# A search among crystals that contain silver for a target Debye temperature

Calculations with SOGGA in VASP 6.6.1 are used to find, among 9 crystals that contain silver, a crystal with a Debye temperature of 206.7 K, within 10.0 K. The candidates are treated one at a time. Each candidate is listed below together with its mean atomic mass, which is already known.

```
candidate              mean atomic mass (u)
InAgTeSe (I2_12_12_1)                107.32
CuAgSi4P6 (Cm)                        39.13
NaGa2AgSe4 (I-4)                      73.27
CaMgGaAgSe4 (I-4)                     69.73
InAgSe2 (I-42d)                       95.16
Mg2GaAgSe4 (I-42m)                    67.76
AgInTe2 (I-42d)                      119.47
AgSi2P3 (Cm)                          42.83
GaAgSe2 (I-42d)                       83.88
```

Earlier results for crystals that contain silver show that those with a higher mean atomic mass mostly have a lower Debye temperature. This tendency guides the choice of candidates here. The calculation for InAgSe2, taken first, gives 173.0 K. Since the result falls short of the target, the next candidate is chosen with a lower mean atomic mass. This is GaAgSe2, with a mean atomic mass of 83.88 u, and its calculation yields 202.4 K. As this value is within the tolerance of the target, the search is concluded, and this crystal is the one sought.